For MgZnO2 (Pmma), the biaxial strain in the (100) plane is sought at which the strain normal to the plane comes to 0.98 % (within 0.20 %). Calculations with PBE+D3(BJ) in VASP were used for this. The available settings are limited to -2, -1, +1 and +2 %.

The initial run was done at -2 % and yields 1.92 %. The value so far is too high. Since a crystal that is stretched in a plane usually gets thinner across it, the next run uses -1 %, which gives 0.93 %. That lies within the tolerance, and no further runs were needed. Interpolating between the runs, a value of exactly 0.98 % is estimated at about -1.05 %.